Here the task is to find the share of Y replaced by Sc that brings the Grüneisen parameter of YPtSb (half-Heusler) to 1.77, with a tolerance of 0.01. The runs are done with PBEsol in VASP 6.6.1. My calculations are limited to the following settings: 0, 25, 50, 75 and 100 %.

My first calculation is at 0 %. It gives 1.83. My first run used a setting at one end of the range, and the value came out too high. That leaves settings on one side only, so I try 25 % next, which gives 1.80. A straight line through the last two runs reaches the target at about 50 %. The nearest setting available is 50 %, which gives 1.79. A linear estimate based on the last two runs points to about 100 %. At 100 %, the nearest available setting, the result is 1.74. If the value changed linearly, the target would be reached at about 70 %. The closest available setting is 75 %. It gives 1.77. That meets the target: at 75 % the value is 1.77, and it took five runs.

All the runs I went through are set out below in the order in which they were done.

| share replaced (%) | Grüneisen parameter at 300 K |
|---|---|
| 0 | 1.83 |
| 25 | 1.80 |
| 50 | 1.79 |
| 100 | 1.74 |
| 75 | 1.77 |